**Exercise: adjusting the pressure to set the volume per atom of Hg3SeS2 (P3m1)**

We look for the pressure that brings the volume per atom of Hg3SeS2 (P3m1) to 26.29 Å³, with a tolerance of 0.10 Å³, using PBE calculations in VASP 6.6.1. Calculations can only be run at the following settings: 0, 2, 4 and 6 GPa.

The first run, at 0 GPa, gives 28.26 Å³. Our value is too high. It is known that pressure lowers the volume per atom, so the search continues with 2 GPa. This gives 27.19 Å³.

From a straight line through the two most recent points, the target lies near 3.7 GPa. At 4 GPa, the nearest available setting, the result is 26.32 Å³. That is within the tolerance, so 4 GPa is the answer, with a value of 26.32 Å³.